Which of 11 crystals of space group I4/mmm has an elastic constant C11 of 568.4 GPa, within 8.0 GPa, is settled here by calculating the candidates one after another with SevenNet-0 in SevenNet 0.13.0.

From earlier calculations, the volume per atom is available for every candidate. These values appear in the table that follows.

| candidate | volume per atom (Å³) |
|---|---|
| Sr4Bi2O | 32.198 |
| TiAl2Co | 13.963 |
| SrCaCr2O4 | 13.713 |
| Ba3Sc2O5F2 | 16.562 |
| Ca2ZnCl2O2 | 16.794 |
| NaYBi | 33.617 |
| Sr4As2O | 28.020 |
| Ti4CN2 | 11.020 |
| Sr4Sb2O | 30.859 |
| ThRu2Ge2 | 18.556 |
| Sr4P2O | 26.757 |

For crystals of space group I4/mmm, earlier results indicate that a larger volume per atom usually comes with a lower elastic constant C11. The search uses this as a guide. The first candidate is NaYBi, with an elastic constant C11 of 22.3 GPa. The result is too low, so the next candidate should have a smaller volume per atom: Ti4CN2, at 11.020 Å³, which gives 573.7 GPa. The tolerance is satisfied, which identifies this crystal as the one the search was looking for.